## Adjustment of biaxial strain in the (11-20) plane to obtain a given density in Al3Ni2 (R-3m)

At which biaxial strain in the (11-20) plane does the density of Al3Ni2 (R-3m) come to 4.706 g/cm³, within a tolerance of 0.007 g/cm³? This is established through calculations with SevenNet-l3i5 using SevenNet. Calculations can be performed only at the following settings: 0, +1, +2 and +3 %.

The search begins at 0 %, where the result is 4.837 g/cm³. The result so far is too high. The relation that stretching a crystal usually lowers its density determines the side on which the search continues, and the calculation at +2 % yields 4.753 g/cm³. The last two runs, joined by a straight line, indicate the target at roughly +3.1 %. The closest setting that can be used is +3 %, where the result is 4.705 g/cm³. The value falls within the accepted tolerance, which brings the search to an end after three runs.

The table that follows lists each run in the order in which it was made.

```
strain (%),density (g/cm³)
0,4.837
2,4.753
3,4.705
```